Runs with HSE06@PBE in GPAW 26.7.0 were made to find the pressure at which LiNbO3 (R-3) had a minimum direct gap of 5.87 eV, within 0.01 eV. Before these calculations, the structures had been relaxed with PBEsol. Only the settings 0, 4, 8 and 12 GPa were available for the runs.

Starting at 8 GPa, the calculated value was 5.84 eV. Being too low, the first result alone did not indicate which way to move. A second run at 0 GPa gave 5.91 eV. The last two runs, joined by a straight line, pointed to about 4.6 GPa. At 4 GPa, the closest available setting, the result was 5.87 eV. With the result within the tolerance around the target of 5.87 eV, the search was complete after three runs.